We ask at which pressure the density of HfZn2SnN4 (Pc) reaches 7.976 g/cm³, within 0.040 g/cm³, and answer this with PET-OMat-S calculations in UPET 0.3.1. No settings other than 0, 4, 8 and 16 GPa were considered in the runs.

A first calculation at 0 GPa gives a value of 7.266 g/cm³.

The current value is too low, and the physics offers a clear guide here: pressure raises the density. Following this, the search turns to 8 GPa, where the value is 7.659 g/cm³.

A linear estimate from the last two results places the target near 14.5 GPa. We therefore run at 16 GPa, the closest available setting, and obtain 7.996 g/cm³.

The value falls within the tolerance, and the search stops here, having used three runs.